We looked for the strain along [0001] under uniaxial stress that brings the transverse strain of Fe2S3 (R-3c) to -0.801 % (tolerance 0.090 %), calculating with PET-MAD-S 1.6 in UPET. The settings open to us are limited to -3, -1.5, +1.5 and +3 %.

We started at -1.5 %, which gives 0.434 %.

A crystal that is stretched in one direction usually shrinks across it, as is well established. With the value too high, the search moves to +1.5 % and obtains -0.422 %.

From the last two runs, a linear estimate gives roughly +2.8 %. The run at +3 %, the closest available, yields -0.848 %.

That falls within the tolerance, which ends the search after three runs.